## Determination of the biaxial strain in the (001) plane at which ZrAl3 (I4/mmm) attains a specified volume per atom

Calculations with r2SCAN in the unnamed plane-wave code are used to establish the biaxial strain in the (001) plane that gives ZrAl3 (I4/mmm) a volume per atom of 17.262 Å³, to within 0.050 Å³. Only the settings -2, -1, 0, +1 and +2 % can be used for runs.

The initial run is carried out at -1 % and gives 16.959 Å³.

So far the value is too low. It is known that stretching a crystal usually gives it more volume, and the search is therefore moved to 0 %, where 17.231 Å³ results. The tolerance is met, and no further runs are needed. In all, two runs were made.